**Finding the share of Cd replaced by Mg that gives CdSe (zinc blende) a desired density**

We want to find the share of Cd replaced by Mg at which CdSe (zinc blende) has a density of 4.8 g/cm³, to within 0.1 g/cm³, using HSE06 calculations in the unnamed code. Calculations are available only at the following settings: 0, 33.3, 50, 83.3 and 100 %.

A first calculation at 83.3 % yields 3.7 g/cm³. Being below the target, this result calls for a second run to find the trend. At 50 % we obtain 4.4 g/cm³. Following a straight line through the previous two results leads to about 31 %, so the next run is at 33.3 %. It gives 4.8 g/cm³. This is within the tolerance, so the search ends here after three runs.

It is useful to see these runs side by side, so the table below repeats each of them in the order in which it was made.

\begin{tabular}{lr}
\hline
share replaced (\%) & density (g/cm³) \\
\hline
83.3 & 3.7 \\
50 & 4.4 \\
33.3 & 4.8 \\
\hline
\end{tabular}